Biaxial strain in the (110) plane as a control parameter for the strain normal to the plane of Co9S8 (Fm-3m)

For Co9S8 (Fm-3m), the biaxial strain in the (110) plane is varied until the strain normal to the plane comes within 0.100 % of 1.081 %, with each setting calculated in VASP at the PBEsol level. Only the settings -1.5, -0.75, +0.75 and +1.5 % are available for runs.

Starting at -1.5 %, the first result is 1.318 %. The value obtained so far is too high. Since a crystal that is stretched in a plane usually gets thinner across it, the next run is made with +0.75 %, which gives -0.647 %.

Between -1.5 % and +0.75 %, where the target is known to lie, a run at -0.75 % is made and gives 0.658 %. No setting meets the tolerance. The target of 1.081 % lies between the results for the neighbouring settings -1.5 % and -0.75 %, but neither result is close enough. The closest is -1.5 %, with 1.318 %. A straight line between the two results reaches the target at about -1.23 %.